Screening crystals that contain aluminium for a wanted minimum direct gap

Among 13 crystals that contain aluminium, the goal is a minimum direct gap of 5.154 eV, within 0.100 eV. Candidates are calculated individually with r2SCAN using VASP 6.6.1. For each candidate we already have the mean nearest-neighbour distance from earlier calculations:

| candidate | structure | mean nearest-neighbour distance (Å) |
|---|---|---|
| Al4CdAs4S | R3m | 2.43 |
| TaAlO4 | I4_1md | 1.91 |
| AlGa2In3N6 | Amm2 | 2.11 |
| La2LuAlO6 | P4/mmm | 2.10 |
| Al5GaN6 | P3m1 | 1.90 |
| GaAlN2 | I-42d | 1.90 |
| BaZrAl2O6 | I-42m | 2.02 |
| Al3InN4 | Pm | 1.91 |
| Al4C3 | R-3m | 1.96 |
| ScAl2GaN4 | P3m1 | 1.93 |
| AlIn5SbAs5 | Pm | 2.60 |
| AlInSbAs | Pmm2 | 2.59 |
| KAlSiO4 | P31c | 1.83 |

Earlier results show that, for crystals that contain aluminium, those with a larger mean nearest-neighbour distance mostly have a smaller minimum direct gap. The choice of candidates follows this.

The first candidate is La2LuAlO6, with a minimum direct gap of 1.626 eV.

Since the result is too low, I moved to a crystal with a smaller mean nearest-neighbour distance, namely KAlSiO4 (1.83 Å), which gives 5.219 eV.

With 5.219 eV, KAlSiO4 is within tolerance, and the search stops after two runs.